**Searching crystals of four elements for a wanted elastic constant C44**

Sought is a crystal among 14 crystals of four elements whose elastic constant C44 lies within 3.0 GPa of 70.6 GPa. Calculations use SevenNet-l3i5 in SevenNet, one candidate after another. From earlier calculations, the candidates have the formation energies shown in the table.

\begin{tabular}{lrr}
\hline
candidate & structure & formation energy (eV/atom) \\
\hline
TaNbW5Mo & R3m & -0.09 \\
Ca2NbAlO6 & Fm-3m & -2.90 \\
Li2Zn2AgAu & P-6m2 & -0.31 \\
BaSrRu2O6 & P4/mmm & -1.72 \\
MgZn2SeS2 & P3m1 & -0.97 \\
Al3In2As3P2 & R3m & -0.40 \\
Al2InAsP2 & P3m1 & -0.44 \\
Y2ScInN4 & I4/mmm & -1.23 \\
Co2NiIrSi8 & R3m & -0.47 \\
Sc2GaInS6 & R3 & -1.17 \\
KGdRu2O6 & P4/mmm & -1.61 \\
ZrSi2SnO8 & I-4m2 & -2.57 \\
MgScGaO4 & R3m & -2.68 \\
AlCo2Ag2P & P3m1 & -0.14 \\
\hline
\end{tabular}

Since earlier results for crystals of four elements mostly pair a higher formation energy with a lower elastic constant C44, this trend directs the search.

The first candidate is AlCo2Ag2P, with an elastic constant C44 of 27.3 GPa. Below the target: a lower formation energy is needed, and KGdRu2O6, at -1.61 eV/atom, gives 51.7 GPa. From the last two results, a linear estimate points to a formation energy of about -2.75 eV/atom. Of the remaining crystals, MgScGaO4, at -2.68 eV/atom, is nearest. It gives 70.5 GPa. Here the crystal meets the target of 70.6 GPa, and no further candidates need checking.